Which of 12 films that contain cobalt has a net spin moment per atom of 0.58 μB, within 0.06 μB? The net spin moment per atom is calculated with PBEsol in Quantum ESPRESSO, one candidate at a time.

The density of states near the Fermi level of each candidate, known from earlier calculations:

| candidate | crystal structure | film | DOS within 0.2 eV of the Fermi level (states/eV per atom) |
|---|---|---|---|
| LaCoAgGe2(100) | I-4m2 | 6.3 Å | 0.8 |
| Co3Pd(100) | Imm2 | 5.1 Å | 1.2 |
| Al3Co(11-20) | R-3m | 8.4 Å | 0.7 |
| CoNiCu(001) | – | 11 Å, Ni at the surface | 1.1 |
| CoCu2(001) | I4/mmm | 11.0 Å | 0.9 |
| Co3Ni2(001) | C2/m | 3.9 Å | 1.5 |
| VAlFeCo(110) | F-43m | 6.0 Å | 0.8 |
| CoRuSiGe(100) | P2_1 | 13.9 Å | 0.6 |
| Co2Cu5(0001) | – | 14 Å, Co at the surface | 0.7 |
| Ti4AlCoN2(11-20) | P-6m2 | 4.4 Å | 0.7 |
| FeCo3Pd2(11-20) | – | 8 Å, Fe at the surface | 1.1 |
| MnFeCo(100) | I4mm | 4.2 Å | 1.3 |

Among films that contain cobalt, a higher density of states near the Fermi level has mostly gone with a larger net spin moment per atom in earlier results, and the choice follows this. FeCo3Pd2(11-20) is run first and yields 1.54 μB. The result exceeds the target, so the search moves to a lower density of states near the Fermi level: LaCoAgGe2(100) (0.8 states/eV per atom) yields 0.02 μB. The last two results, on a straight line, call for a density of states near the Fermi level near 0.9 states/eV per atom. CoCu2(001) comes closest with 0.9 states/eV per atom and gives 0.55 μB. This is the crystal the search was for, and no further candidate is checked.